**Searching crystals of three elements for a given density**

This entry searches 8 crystals of three elements for one with a density of 3.12 g/cm³, within 0.20 g/cm³. Each candidate is calculated in turn with PBEsol in the unnamed plane-wave code.

The mean atomic mass of each candidate is already known and listed below.

```
candidate  structure  mean atomic mass (u)
LuHO2         Pmn2_1                    52
GaAlP2          Ima2                    40
MgZn4O5         C2/m                    37
CaTiN2          P3m1                    29
MgBe9Ga2       P-62m                    20
Zr3HfC4       P4/mmm                    63
Hf3Ge3N8        Imm2                    62
GaAlN2         P-4m2                    31
```

In earlier results for crystals of three elements, the ones with a higher mean atomic mass mostly had a higher density as well. This serves as a guide for the search. First up is GaAlN2, with a result of 4.74 g/cm³. To bring the value down, a crystal with a lower mean atomic mass is needed. MgBe9Ga2, with a mean atomic mass of 20 u, gives 3.06 g/cm³. MgBe9Ga2 comes in at 3.06 g/cm³, which meets the target.